Controlling the transverse strain of NaSn3 (Cu3Au type) through the strain along [001] under uniaxial stress

To determine the strain along [001] under uniaxial stress at which NaSn3 (Cu3Au type) attains a transverse strain of -0.959 %, within 0.090 %, a series of r2SCAN calculations was carried out in VASP. Calculations are available only at -2.4, -1.2, +1.2 and +2.4 %, so the search is confined to these settings.

The first calculation, at +1.2 %, gives -0.405 %. Because a crystal that is stretched in one direction usually shrinks across it, a result that is too high points to the side of the range where +2.4 % lies, and the run at that setting gave -0.929 %. That result falls within the tolerance, which brought the search to an end.